The goal here is to find, among 11 crystals of space group P3m1, a crystal with an effective hole mass of 0.337 mₑ, within 0.060 mₑ. Each candidate is calculated separately with r2SCAN in GPAW. For the structure relaxation, PBE was used, which is not the method behind the values shown here. For each candidate we already have the band gap from previous calculations:

| candidate | band gap (eV) |
|---|---|
| ZnPbTe2 | 0.68 |
| Al3SbAs2 | 1.07 |
| BaSrSnPbO6 | 2.09 |
| Ga3In3AsP5 | 0.48 |
| Zr3Si5C8 | 1.04 |
| ZnSiN2 | 1.05 |
| AlGaSbAs | 0.61 |
| ScBN2 | 2.42 |
| YAlN2 | 2.36 |
| Al4As3P | 2.02 |
| YScBN3 | 0.53 |

The choice of candidate is guided by earlier results for crystals of space group P3m1, in which a larger band gap mostly came with a larger effective hole mass.

1. A first calculation for Al3SbAs2 gives 0.250 mₑ.
2. Since the result is below the target, we look for a larger band gap. Al4As3P, at 2.02 eV, gives 0.338 mₑ.

This crystal is the one we were looking for, so the search ends after two runs.